**Adjusting pressure to reach a target minimum optical phonon frequency for NbRu (P4/mmm)**

Using Quantum ESPRESSO with PBEsol, we determined which pressure brings the minimum optical phonon frequency of NbRu (P4/mmm) to 142.2 cm⁻¹, allowing a deviation of 1.0 cm⁻¹. Runs are available at 0, 3, 6 and 12 GPa and at no other settings.

At 0 GPa, the calculated value is 135.4 cm⁻¹. Since the first run was made at an extreme setting and the value obtained was too low, the remaining settings all lie on one side. Of these, 3 GPa is the next, and it gives 142.5 cm⁻¹. This meets the target within the tolerance, and the search is therefore complete. Exactly 142.2 cm⁻¹ would be expected near 2.87 GPa, as estimated by interpolation between the runs.